Using PBE+rVV10L in VASP, the density of states near the Fermi level of LuNbSe4 (P-6m2) is calculated at several values of the biaxial strain in the (0001) plane until it comes to 1.09 states/eV per atom, within 0.01 states/eV per atom. These values rest on structures relaxed earlier with PBE+D3(BJ). Possible runs are restricted to the settings -1, -0.5, 0, +0.5 and +1 %.

A first calculation at +1 % gives 1.12 states/eV per atom.

Next run: +0.5 %, which gives 1.09 states/eV per atom. It was chosen because the first run used a setting at one end of the range and gave too high a value, so all remaining candidates lie on one side. With this, the target 1.09 states/eV per atom is met within the tolerance. The search is complete.